Strain along [11-20] under uniaxial stress required for a target volume per atom in KYS2 (R-3m)

At which strain along [11-20] under uniaxial stress does KYS2 (R-3m) have a volume per atom of 25.24 Å³, within 0.01 Å³? This is determined with PBEsol calculations in VASP. Calculations can be set up at 0, +0.5, +1 and +1.5 % and at no other settings.

A first calculation at 0 % yields 25.05 Å³. The value is too low. Since stretching a crystal usually gives it more volume, the next run uses +0.5 %, which gives 25.12 Å³. A straight-line estimate gives about +1.36 %. The nearest setting, +1.5 %, yields 25.24 Å³. With this result inside the tolerance, the search ends. It took three runs.